## Which value of the pressure gives AlGaO3 (R3c) the wanted minimum direct gap

Using PBEsol in the unnamed code, we searched for the pressure at which AlGaO3 (R3c) has a minimum direct gap of 4.106 eV, within 0.020 eV. Only 0, 2.5, 5 and 10 GPa are available as settings for the runs.

Starting at 0 GPa, we obtain 3.992 eV. An extreme setting was tried first. It gave a value that was too low, which left settings on one side only. The second run, with 2.5 GPa, gave 4.099 eV. The search stops here, since the result matches 4.106 eV within the tolerance.